At what thickness of a film with (001) faces does CuP2 (P2_1/c) have a surface energy of 0.874 J/m², within 0.004 J/m²? MACE-MPA-0 runs in MACE are used to find out. At 3.4, 6.9, 10.3 and 13.7 Å a run is possible, and at no other setting.

The first run, at 3.4 Å, gives 0.718 J/m². Already at an end of the range, the first run gave a value that is too low. That leaves settings on one side only. Next is 10.3 Å, which gives 0.884 J/m². Results at 3.4 Å and 10.3 Å bracket the target. The next run is at 6.9 Å, in between, giving 0.874 J/m². Here the search ends, since the result is within the tolerance.